**Selecting from crystals of three elements by elastic constant C11**

Here the search runs over 10 crystals of three elements, seeking an elastic constant C11 of 129.4 GPa within 3.0 GPa. We compute one candidate at a time, with PBE+D3 in SIESTA 5.4.2. From earlier calculations, the candidates have these values of mean nearest-neighbour distance:

```
candidate  structure  mean nearest-neighbour distance (Å)
Ba3Se2S        P-6m2                               3.2484
In4SbAs3       P-43m                               2.7021
MgSnN2           R3m                               2.0750
Al2AsP           R3m                               2.4077
AlIn2Sb3       I-4m2                               2.7803
In4As3P        P-43m                               2.6209
Zn3CdSe4        P3m1                               2.4933
Cs2GeF6        Fm-3m                               2.1604
HgCdTe2        P-4m2                               2.8150
ZnGeAs2        I-42d                               2.4631
```

Among crystals of three elements, a larger mean nearest-neighbour distance has mostly gone together with a lower elastic constant C11 in earlier results, and we use this to choose.

The first candidate is AlIn2Sb3, with an elastic constant C11 of 81.3 GPa. Too low. The next candidate, ZnGeAs2, has a smaller mean nearest-neighbour distance (2.4631 Å) and gives 103.8 GPa. A linear estimate based on the last two results suggests a mean nearest-neighbour distance of about 2.1022 Å. We therefore calculate MgSnN2, whose mean nearest-neighbour distance of 2.0750 Å is the nearest remaining, and find 197.4 GPa. Fitting a straight line to the last two results gives a mean nearest-neighbour distance of about 2.3570 Å for the target. The best match left is Al2AsP, with 2.4077 Å, and it gives 141.3 GPa. There is no match, then. According to both the search rule and the results in hand, the crystal we want ought to have a mean nearest-neighbour distance somewhere between 2.4077 Å and 2.4631 Å. None of the untried candidates lies between those values. Of everything computed, Al2AsP came closest, at 141.3 GPa.